The target was a volume per atom of 10.59 Å³, within 0.01 Å³, for HfTaNb4N6 (Amm2), to be reached by choosing the strain along [010] under uniaxial stress. The calculations were done with PET-OMAD-S in UPET 0.3.1. The calculations could be set up only at the following settings: -3.6, -2.4, -1.2 and 0 %.

At -1.2 %, the first result was 10.53 Å³. The last value was too low. The next setting, 0 %, was taken from the side indicated by the fact that stretching a crystal usually gives it more volume, and the run gave 10.59 Å³. Since this lay within the tolerance, the search was complete.